This search covers 10 crystals of space group R3m. The target is a band gap of 0.883 eV, within 0.040 eV, calculated with AM05 in SIESTA for one candidate at a time. Structural relaxation had been carried out earlier with rev-vdW-DF2, not with the method of these calculations.

Known values of the mean atomic mass for the candidates are as follows.

```
candidate  mean atomic mass (u)
Ge2Bi2Te5                133.47
CdSnS2                    73.81
Sc2Ge2Te5                 97.02
PbSnS2                    97.51
GeSb2Se4                  90.29
WS2                       82.65
HgSnS2                    95.86
ZnSnS2                    62.05
Ga2Ge2Te5                102.52
GeSb2Te3S                104.43
```

Among crystals of space group R3m, a higher mean atomic mass has in earlier results mostly gone with a smaller band gap. The search makes use of this.

The search begins with GeSb2Te3S. Its band gap is calculated as 0.294 eV. Since the result is too low, CdSnS2 is chosen next for its lower mean atomic mass of 73.81 u. The result is 0.824 eV. By a linear estimate from the last two results, the target corresponds to a mean atomic mass of about 70.40 u. The nearest remaining candidate is ZnSnS2, at 62.05 u. It gives 0.905 eV. This crystal fulfils the requirement. No further candidates are examined.